The aim of this search is to identify, among 13 crystals that contain aluminium, one whose elastic constant C11 equals 312.38 GPa to within 9.00 GPa. Each candidate was calculated individually with UPET 0.3.1 at the PET-OMat-S level. Earlier calculations provide the formation energy for every candidate. These values are collected in the following table.

| candidate | structure | formation energy (eV/atom) |
|---|---|---|
| ZrHfAl3C4 | P-6m2 | -0.5341 |
| Al4PN3 | R3m | -1.0097 |
| Al2Ga3InN6 | R3 | -0.7185 |
| AlNi2Mo | Heusler | -0.1931 |
| Al3Rh | P-6m2 | -0.3738 |
| TaAlCoIr | P4mm | -0.5938 |
| AlSn3N | Pm-3m | 0.5344 |
| BeAl2SiP4 | I-42m | -0.4860 |
| Ti2TaAl11Ni2 | P4mm | -0.3337 |
| Al6Co2RhIr3 | P-3m1 | -0.8674 |
| Ti6AlBSb | P-6 | -0.4391 |
| Ti2Al2Cu | R3m | -0.0721 |
| Al3NiRu | I4mm | -0.6223 |

The choice of the next candidate draws on earlier results for crystals that contain aluminium, in which a higher formation energy was mostly accompanied by a lower elastic constant C11.

1. Starting with Ti6AlBSb, the calculated elastic constant C11 is 218.13 GPa.
2. Being below the target, this result points to a lower formation energy. Al6Co2RhIr3, with -0.8674 eV/atom, was therefore calculated next and gives 340.06 GPa.
3. A linear estimate from the two most recent results places the target near a formation energy of -0.7702 eV/atom. The nearest remaining candidate is Al2Ga3InN6, with -0.7185 eV/atom, which yields 316.41 GPa.

Its value matches the target of 312.38 GPa within the tolerance, so this is the crystal being looked for.